# Share of As replaced by P as a means to set the formation energy of Al5GaAs6 (C2/m)

The aim here is to find the share of As replaced by P that gives Al5GaAs6 (C2/m) a formation energy of −0.2747 eV/atom, within 0.0050 eV/atom. All runs use PET-OMat-S, in UPET. Runs are available only at 0, 16.7, 66.7, 83.3 and 100 %.

The search starts at 0 %. This gives −0.1625 eV/atom. Too high a result at the end of the range leaves only one direction open. The first run gave such a result. The next run therefore uses 16.7 %. It yields −0.1827 eV/atom. A straight line through the last two runs reaches the target at about 93 %. The nearest setting available is 100 %. It gives −0.2873 eV/atom. A straight line through the last two points crosses the target at about 90 %. The run at 83.3 %, the nearest setting, gives −0.2608 eV/atom. The best available setting is 100 %, with −0.2873 eV/atom. It is not within the tolerance of the target, −0.2747 eV/atom. The target falls between the results of the neighbouring settings 83.3 % and 100 %. Interpolating linearly between them gives about 92 %.